The search described here concerns the strain along [010] under uniaxial stress at which the volume per atom of Si2GeN4 (Pm) attains 10.91 Å³, allowing a deviation of 0.01 Å³. It relies on calculations with LDA, run in GPAW. Calculations can be performed only at the following settings: -2, -1, 0, +1 and +2 %.

The search begins at +1 %, where the result is 11.03 Å³. The result so far is too high. The relation that stretching a crystal usually gives it more volume determines the side on which the search continues, and the calculation at 0 % yields 10.97 Å³.

Drawing a straight line through the two most recent runs gives an estimate of about −1.0 %. Of the available settings, −1 % lies nearest, and the run there gives 10.91 Å³. The result is therefore close enough to the target of 10.91 Å³, and the search ends after three runs.